Here we look for the thickness of a film with (110) faces at which the minimum direct gap of InSb (zinc blende) equals 1.74 eV, within 0.06 eV, based on HSE03 calculations in VASP 6.6.1. The structures used here come from an earlier relaxation with PBE. Runs are available only at the following settings: 4.7, 9.4, 14.1 and 18.8 Å.

The search starts at 14.1 Å, which gives 0.81 eV. Too low so far. To find out which way to move, a second run is done at 18.8 Å, with a result of 0.64 eV.

Since the result moved away from the target, the next run is made at 9.4 Å, on the opposite side. It yields 1.13 eV. That moved in the right direction, though not far enough. The next run, at 4.7 Å, gives 1.76 eV. This result is close enough to the target of 1.74 eV, and the search stops after four runs.